In this part we want to find the strain along [001] under uniaxial stress at which the uniaxial stress of Al2Ga2GeO8 (Cm) reaches 4.61 GPa, within 0.50 GPa. To answer this we ran calculations with PBEsol in VASP. Only the settings -2, -1, +1 and +2 % were possible for the runs.

The first run, at −1 %, gives −2.42 GPa. Since more stretching needs more tensile stress and our value was too low, it made sense to try +2 % next. That run gave 4.80 GPa. That is within the tolerance, so the search stops here.